Calculations with r2SCAN+D3(BJ) in VASP 6.6.1 locate the pressure at which the minimum direct gap of Al2Ga2GeO8 (C2/m) comes to 3.89 eV, accepting a deviation of 0.02 eV. The structures come from a prior relaxation with PBEsol. We compute this quantity only at 0, 1.5, 3 and 6 GPa.

The first run, at 0 GPa, gives 3.74 eV. Because the first run sits at an extreme setting and its value falls short of the target, every remaining candidate lies on one side. The next run uses 3 GPa and yields 3.90 eV.

The result meets the tolerance, and no further runs are needed. Between the runs, an interpolation gives exactly 3.89 eV at roughly 2.81 GPa.